# Finding the biaxial strain in the (001) plane that gave KCuH3 (I4/mcm) a set density

Aim of this series: the biaxial strain in the (001) plane giving KCuH3 (I4/mcm) a density of 2.81 g/cm³ within 0.01 g/cm³, found from runs with PBE in VASP. Runs were possible only at -1.5, 0, +1.5 and +3 %.

The series began at 0 %, with a result of 2.88 g/cm³. So far the result was too high. It is known that stretching a crystal usually lowers its density. On that basis +1.5 % was chosen next. It gave 2.81 g/cm³. This result was close enough to the target of 2.81 g/cm³, within the tolerance, and the search was finished.